The aim of this series is to determine at which biaxial strain in the (0001) plane the volume per atom of HfSiC2 (R3m) reaches 13.81 Å³, within 0.02 Å³. Calculations with PBE in Quantum ESPRESSO 7.5 are used to answer this. Only the settings 0, +0.75, +1.5 and +2.25 % are open to calculation in the present work.

The initial run was made at +0.75 % and produced 13.52 Å³.

The value obtained so far is too low. Since stretching a crystal usually gives it more volume, the next run was made at +2.25 %, which gives 13.81 Å³. The result is within the tolerance, so no further runs are required.